Our target is an electron affinity of 2.30 eV, with a tolerance of 0.09 eV, somewhere among 8 films with (110) faces. We calculate the candidates one by one with PBEsol in Quantum ESPRESSO. The table below lists the band gap of every candidate, as known from earlier calculations.

\begin{tabular}{lrrr}
\hline
candidate & crystal structure & film & band gap (eV) \\
\hline
GaAs(110) & zinc blende & 16.1 Å & 0.81 \\
K2SiF6(110) & Fm-3m & 8.6 Å & 6.86 \\
MgZnO2(110) & P4/mmm & 10.6 Å & 1.31 \\
CaGeN2(110) & I-42d & 7.7 Å & 2.02 \\
GaP(110) & zinc blende & 7.7 Å & 1.12 \\
NiS2(110) & Pa-3 & 3.9 Å & 0.17 \\
Mg4ZnO5(110) & I4/mmm & 6.3 Å & 2.54 \\
Hg2TeSe(110) & Pmc2\_1 & 7.7 Å & 0.59 \\
\hline
\end{tabular}

The search is guided by a trend seen in earlier results for films with (110) faces. Those with a larger band gap mostly have a smaller electron affinity. First up is CaGeN2(110), with a result of 2.58 eV. Too high, so we choose a larger band gap. The next candidate is Mg4ZnO5(110) (2.54 eV), which gives 2.34 eV. Mg4ZnO5(110) meets the target with 2.34 eV, after two runs.